The aim is to find, among 11 sheets that contain vanadium, one whose net spin moment per atom is 0.173 μB within 0.007 μB. Candidates are done one at a time, with PBE in Quantum ESPRESSO. The table below gives the density of states near the Fermi level of each candidate, taken from earlier calculations.

```json
[
  {"candidate": "HfVTe2Se2", "DOS within 0.2 eV of the Fermi level (states/eV per atom)": 0.519},
  {"candidate": "V2TeSeS2", "DOS within 0.2 eV of the Fermi level (states/eV per atom)": 0.436},
  {"candidate": "ScVTe10", "DOS within 0.2 eV of the Fermi level (states/eV per atom)": 0.383},
  {"candidate": "ZrVSe2S2", "DOS within 0.2 eV of the Fermi level (states/eV per atom)": 0.505},
  {"candidate": "VSnSe2S2", "DOS within 0.2 eV of the Fermi level (states/eV per atom)": 0.516},
  {"candidate": "HfVSe2S2", "DOS within 0.2 eV of the Fermi level (states/eV per atom)": 0.467},
  {"candidate": "V2SbPSe6", "DOS within 0.2 eV of the Fermi level (states/eV per atom)": 0.797},
  {"candidate": "VAsBr", "DOS within 0.2 eV of the Fermi level (states/eV per atom)": 1.007},
  {"candidate": "VPtSe2S2", "DOS within 0.2 eV of the Fermi level (states/eV per atom)": 0.373},
  {"candidate": "V2Se3S", "DOS within 0.2 eV of the Fermi level (states/eV per atom)": 0.488},
  {"candidate": "VO2", "DOS within 0.2 eV of the Fermi level (states/eV per atom)": 0.468}
]
```

Earlier results for sheets that contain vanadium show that a higher density of states near the Fermi level mostly goes with a larger net spin moment per atom. This guides the choice among the candidates.

1. The search starts with V2SbPSe6, whose net spin moment per atom is 0.400 μB.
2. The result is above the target, so a crystal with a lower density of states near the Fermi level comes next. This is VPtSe2S2, with 0.373 states/eV per atom. Its result is 0.173 μB.

This is the crystal sought. The search took two runs.